## Selecting among crystals that contain magnesium by bulk modulus

Goal: a bulk modulus of 158.0 GPa, within 4.0 GPa, among 11 crystals that contain magnesium. Candidates are run singly with MACE-MPA-0 in MACE. Earlier calculations provide the following mean nearest-neighbour distances for the candidates.

| candidate | mean nearest-neighbour distance (Å) |
|---|---|
| Mg2Zn3CdSe6 (P3m1) | 2.5338 |
| Mg2SiSnO6 (Cc) | 1.8396 |
| Ca2Mg2CdO5 (Immm) | 2.2244 |
| Mg2Pb3SeS4 (R3m) | 2.8165 |
| MgZnCd2S4 (P3m1) | 2.4525 |
| Ca2Mg4Bi3As (Cm) | 2.8955 |
| Mg6Cd2Hg2TeSeS8 (Pm) | 2.5220 |
| MgPbS2 (R-3m) | 2.7509 |
| MgZnRh4O8 (F-43m) | 2.0430 |
| Mg6ZnCdO8 (C2/m) | 2.1324 |
| Mg2PCl (R3m) | 2.4571 |

Earlier results for crystals that contain magnesium mostly pair a larger mean nearest-neighbour distance with a lower bulk modulus. The next candidate is chosen on that basis.

The first candidate is Mg6ZnCdO8, with a bulk modulus of 146.9 GPa. To raise the value, MgZnRh4O8 (mean nearest-neighbour distance 2.0430 Å, so smaller) is tried: 160.6 GPa. With this result inside the tolerance, this crystal is the answer. The search ends.